Pressure as a means of setting the lattice parameter c of GaSe (P6_3/mmc)

The aim is to determine the pressure for which GaSe (P6_3/mmc) attains a lattice parameter c of 15.6561 Å, within a tolerance of 0.0200 Å. The calculations are carried out in VASP with PBE+D3(BJ). Calculations are available only at the following settings: 0, 0.5, 1 and 1.5 GPa.

The search begins at 0 GPa, where the result is 15.9433 Å. So far the result is too high. It is known that pressure usually shortens the lattice parameters. The search therefore moves to 1 GPa, which yields 15.6524 Å. This lies within the tolerance around the target of 15.6561 Å, and the search ends after two runs.